# Search among crystals that contain nitrogen for a target band gap

This section searches 10 crystals that contain nitrogen for a band gap of 0.6 eV, within 0.1 eV. Each candidate is calculated in turn with rev-vdW-DF2 in VASP 6.6.1. Previous calculations provide the mean nearest-neighbour distance of all candidates. The table below lists them.

| candidate | mean nearest-neighbour distance (Å) |
|---|---|
| Ga2B2AsN3 (Pmm2) | 1.72 |
| Al2B4PN5 (Amm2) | 1.56 |
| ScHfN2 (P4/mmm) | 2.25 |
| BaInH2N (P-6m2) | 2.35 |
| AlBN2 (P-3m1) | 1.66 |
| AlH2N (P3m1) | 1.33 |
| In3Sb2N (Immm) | 2.59 |
| AlB3PN3 (P-6m2) | 1.79 |
| AlAsPN (P3m1) | 2.10 |
| Nb3MoN4 (P-6m2) | 2.19 |

For crystals that contain nitrogen, earlier results link mean nearest-neighbour distance and band gap. A higher value of one mostly comes with a lower value of the other. The choice of candidates follows this. AlH2N is calculated first. It gives 4.5 eV. The result is too high. So the search turns to a larger mean nearest-neighbour distance. The choice is BaInH2N, at 2.35 Å. Its result is 0.0 eV. A linear estimate from the last two results gives a mean nearest-neighbour distance of about 2.21 Å. The closest remaining candidate is Nb3MoN4, with 2.19 Å. Its result is 0.0 eV. The result is too low. So the search turns to a smaller mean nearest-neighbour distance. The choice is AlAsPN, at 2.10 Å. Its result is 0.6 eV. The result matches the target of 0.6 eV within the tolerance. The search ends with this crystal.